Suppose we want the density of BaSc2SnO6 (R32) to be 6.08 g/cm³, within 0.03 g/cm³. At which pressure does this happen? We find out through calculations with PBEsol, run in VASP. Only 0, 4, 8, 12 and 16 GPa are available as settings for the runs, and any answer must be chosen from among them.

We begin with a first run at 0 GPa, which gives 5.53 g/cm³. Because the current value is too low, we need to push it the other way. Here a basic physical fact helps: pressure raises the density. Following it, we choose 8 GPa and obtain 5.86 g/cm³. A linear estimate from the last two runs points to roughly 13.3 GPa. The nearest setting we can use is 12 GPa, which gives 6.00 g/cm³. Using a straight line through the last two points, we estimate that the target lies at about 14.3 GPa. The run at 16 GPa, the nearest available setting, yields 6.13 g/cm³. The search stops at this point because the target 6.08 g/cm³ falls between the results of the neighbouring settings 12 GPa and 16 GPa, and both lie outside the tolerance. The closer one is 16 GPa, giving 6.13 g/cm³. Interpolating along a straight line between the two results places the target at about 14.5 GPa.